Using r2SCAN in VASP, we calculate the maximum gap near the Fermi level of one candidate after another from 12 indium-doped crystals until one comes within 0.080 eV of 1.246 eV.

For each candidate, the distance to the site's neighbours is already known from previous calculations. These values are collected below.

| candidate | crystal structure | defect | mean distance to neighbours (Å) |
|---|---|---|---|
| TiMnO3 | R-3 | In-doped, cell of 40 atoms | 2.16 |
| Cd4TeSe3 | P3m1 | In-doped, cell of 32 atoms | 2.79 |
| Mg5Te3Se2 | R-3m | In-doped, cell of 30 atoms | 2.98 |
| MgCuO2 | P2_1/m | In-doped, cell of 32 atoms | 2.13 |
| SiGe4SnN8 | I-4 | In-doped, cell of 28 atoms | 2.10 |
| Al5B2P7 | Imm2 | In-doped, cell of 28 atoms | 2.49 |
| GeSnTeS | R3m | In-doped, cell of 28 atoms | 2.78 |
| Si2Ge3SnN8 | Pm | In-doped, cell of 28 atoms | 2.03 |
| Ge2SnTe3 | Cm | In-doped, cell of 24 atoms | 3.16 |
| Hf3Si3N8 | C2 | In-doped, cell of 28 atoms | 2.21 |
| MgCdHgS3 | P3m1 | In-doped, cell of 24 atoms | 2.50 |
| MgTiO3 | R3c | In-doped, cell of 40 atoms | 2.08 |

The choice is guided by earlier results for indium-doped crystals, in which those with a larger distance to the site's neighbours mostly have a smaller maximum gap near the Fermi level.

1. We start with In-doped MgCuO2. Its maximum gap near the Fermi level is 1.118 eV.
2. As the result lies below the target, the next choice is In-doped MgTiO3, with a smaller distance to the site's neighbours of 2.08 Å. It gives 3.559 eV.
3. That is too high, so the next candidate is a crystal with a larger distance to the site's neighbours: In-doped SiGe4SnN8, whose distance to the site's neighbours is 2.10 Å. It gives 1.224 eV.

That matches the target, 1.246 eV, and the search ends here.